Among 13 point defects in crystals that contain gallium, one with a substitution energy of 1.4 eV, within 0.1 eV, was sought. Candidates were calculated one after another with SevenNet-0+D3(BJ) in SevenNet. The distance to the site's neighbours of each candidate was known from earlier calculations and is listed below.

| candidate | crystal structure | defect | mean distance to neighbours (Å) |
|---|---|---|---|
| Al2Ga3InN6 | Cm | P-doped, cell of 24 atoms | 2.319 |
| Al2GaSb3 | I-4m2 | Si-doped, cell of 30 atoms | 2.454 |
| GaInTeSe | P3m1 | I-doped, cell of 32 atoms | 2.795 |
| Al5GaAs6 | P3m1 | In-doped, cell of 36 atoms | 2.608 |
| Al4GaSb5 | Imm2 | Cd-doped, cell of 30 atoms | 2.782 |
| GaAl3N4 | Pm | C-doped, cell of 32 atoms | 1.934 |
| Ga2SeS | P3m1 | As-doped, cell of 32 atoms | 2.391 |
| Ga4As3P | R3m | Sn-doped, −0.5% biaxial strain in the (0001) plane, cell of 32 atoms | 2.567 |
| GaIn2Sb3 | Imm2 | Sn-doped, cell of 30 atoms | 2.877 |
| Ga2In2SeS3 | P3m1 | Br-doped, cell of 32 atoms | 2.775 |
| Y2AlGaO6 | R3 | Hf-doped, cell of 40 atoms | 2.122 |
| Sc2GaN3 | P-3m1 | Cd-doped, cell of 24 atoms | 2.306 |
| GaS | P6_3/mmc | P-doped, cell of 32 atoms | 2.351 |

Among point defects in crystals that contain gallium, a larger distance to the site's neighbours had mostly gone with a lower substitution energy in earlier results. The search used this as a guide, within point defects in crystals that contain gallium only.

1. For Br-doped Ga2In2SeS3, the first candidate, the result was −0.1 eV.
2. The result lay below the target. The next candidate, As-doped Ga2SeS, had a smaller distance to the site's neighbours (2.391 Å) and gave 1.2 eV.
3. A straight line through the last two results put the target at a distance to the site's neighbours of about 2.332 Å. Of the remaining candidates, P-doped Al2Ga3InN6 came nearest (2.319 Å) and gave 3.0 eV.
4. A straight line through the two latest results set the target near a distance to the site's neighbours of 2.383 Å, so P-doped GaS, at 2.351 Å, was calculated next. It gave 1.5 eV.

It matched 1.4 eV within the tolerance, which identified it as the crystal looked for. The search took four runs.